At which biaxial strain in the (0001) plane does the strain normal to the plane of Al5Sb4As (R3m) come to −0.560 %, within a tolerance of 0.100 %? Calculations with PBEsol, carried out in VASP, are used to answer this. Runs were possible at -2, -1, +1 and +2 % only, and the discussion below is confined to these settings.

A first run is made at −2 %, yielding 1.166 %. At −1 %, the calculation gives 0.576 %. This setting was selected because the preceding value was too high and because a crystal that is stretched in a plane usually gets thinner across it. A linear estimate based on the last two runs places the target near +0.9 %. The closest setting that can be used is +1 %, and there the result is −0.560 %. The deviation from the target is within the tolerance. The search is accordingly complete after three runs.

For reference, the following table lists every run in the sequence in which it was performed.

| strain (%) | normal strain (%) |
|---|---|
| −2 | 1.166 |
| −1 | 0.576 |
| 1 | −0.560 |